To see at which strain along a shortest lattice vector under uniaxial stress MoS2 (single layer) attains a mean nearest-neighbour distance of 2.4239 Å, within 0.0005 Å, we run a sequence of calculations with PW91 in SIESTA. It is worth stating the constraint explicitly: the only settings available for runs are 0, +0.75, +1.5 and +3 %.

The first run, at 0 %, gives 2.4260 Å. With the first run at one end of the range and its value too high, there is only one direction left to search. +1.5 % comes next and yields 2.4213 Å.

The straight line through the two most recent results crosses the target close to +0.67 %. So we run at +0.75 %, the nearest setting, and get 2.4236 Å. This result is within the tolerance, so the search is finished.